**Finding a target band gap among crystals that contain selenium**

This section looks for a band gap of 0.61 eV, within 0.05 eV, among 10 crystals that contain selenium. We compute the band gap of each candidate separately, with rSCAN in VASP 6.6.1. All structures were first relaxed with r2SCAN. The calculations here used those structures.

Each candidate is listed below with its known mean atomic mass.

| candidate | structure | mean atomic mass (u) |
|---|---|---|
| PbSe2 | Fd-3m | 121.71 |
| Cd4TeSe2S | P-42m | 95.91 |
| Zn2CdHgSe4 | R3m | 94.96 |
| Hg6Te3Se2S | P3m1 | 148.03 |
| WMoSe6 | P4mm | 94.20 |
| Cd5HgSeS5 | P31m | 83.49 |
| Mo4Se3 | R-3m | 88.67 |
| Li2GeSe3 | Imm2 | 53.90 |
| Zn5Se2S3 | Cm | 58.10 |
| Sc2Ge2Te4Se | Cm | 91.62 |

For crystals that contain selenium, a higher mean atomic mass mostly goes with a smaller band gap. The search uses this trend to pick candidates.

We start with Zn5Se2S3. The calculated band gap is 2.23 eV. Too high. The next candidate should have a higher mean atomic mass. PbSe2, at 121.71 u, gives 0.00 eV. From the last two results, a linear estimate gives a mean atomic mass of about 104.31 u. Among the remaining crystals, Cd4TeSe2S is nearest, at 95.91 u. The calculation gives 0.91 eV. The search aimed at 0.61 eV. From the results and the guiding rule, the mean atomic mass of the wanted crystal should fall between 95.91 u and 121.71 u. No untried candidate lies there. The value for Cd4TeSe2S, 0.91 eV, came closest. The search therefore ended without a result.